We want to know at which biaxial strain in its plane the minimum direct gap of Ge2SeS (single layer) reaches 1.118 eV, within 0.007 eV. We answer this with LDA calculations in FLEUR. The crystal structures used here had been relaxed beforehand with PBEsol. Runs are available at 0, +0.5, +1 and +2 % and at no other settings.

We begin at 0 % and obtain 1.045 eV. With the starting setting at the edge of what is available and its result below the target, the search can only proceed in one direction. It moves to +0.5 %, where the calculation returns 1.083 eV. The linear estimate from the last two runs is about +0.96 %. The nearest setting we can use is +1 %, and it gives 1.119 eV. That is within the tolerance, and the search stops here, after three runs in total.